Goal: a transverse strain of −0.8 % (within 0.1 %) for Si3Ge3SnC (Amm2), to be reached by adjusting the strain along [010] under uniaxial stress. All runs used PET-OMat-S in UPET 0.3.1. Settings available for the runs: -2, -1, +1 and +2 %. Nothing in between could be run.

The series began at −2 %, with a result of 0.7 %. Since the value was too high and a crystal that is stretched in one direction usually shrinks across it, the setting was moved to −1 %. That run gave 0.3 %. Fitting a straight line to the last two runs gave about +1.8 %. The closest setting on hand, +2 %, was run next and gave −0.8 %. The result lay within the tolerance, so the search stopped there.